## Selecting from crystals of three elements by their mean nearest-neighbour distance

Which of 12 crystals of three elements has a mean nearest-neighbour distance of 2.0847 Å, within 0.0400 Å? We calculate the mean nearest-neighbour distance for one candidate at a time with PBE in the unnamed plane-wave code.

The table below lists the known mean atomic mass of each candidate.

```
candidate  structure  mean atomic mass (u)
GeSn3C2        I-4m2                  75.5
Ti2HgC2         P4mm                  64.1
RbKBr2        P4/mmm                  71.1
CaCrO4      I4_1/amd                  26.0
BaPI              Cc                  98.4
YScO3           R-3c                  36.4
AlNi2Cu         P3m1                  52.0
TaCo2O4         Imma                  51.8
Fe3Co4Ni5       Pmmm                  58.1
Zn4Te3S        P-43m                  84.5
Al5Ni3Cu2       C2/m                  43.8
InClO           Fddd                  55.4
```

Earlier results for crystals of three elements show that those with a higher mean atomic mass mostly have a larger mean nearest-neighbour distance, and we use this to guide the choice. Starting with Fe3Co4Ni5, we get 2.4880 Å. To bring the result down, we choose YScO3, whose mean atomic mass is lower at 36.4 u. The calculation gives 2.1144 Å. The value agrees with the target within the tolerance, and the search is complete after two runs.